To find the biaxial strain in the (11-20) plane that gives GaInAs2 (P3m1) a maximum zone-centre phonon frequency without LO shift of 244.5 cm⁻¹ (within 0.7 cm⁻¹), I ran GPAW with PBEsol at several settings. We can only run it at -0.75, 0, +0.75 and +1.5 %.

First I tried 0 %. The result was 249.0 cm⁻¹.

That is too high. One run doesn't tell which way to go, so I ran a second one at −0.75 %. It gave 253.3 cm⁻¹.

A straight line through the two latest results hits the target near +0.78 %. The nearest setting is +0.75 %, and there the result was 244.7 cm⁻¹.

This lies within the tolerance of the target. The search took three runs.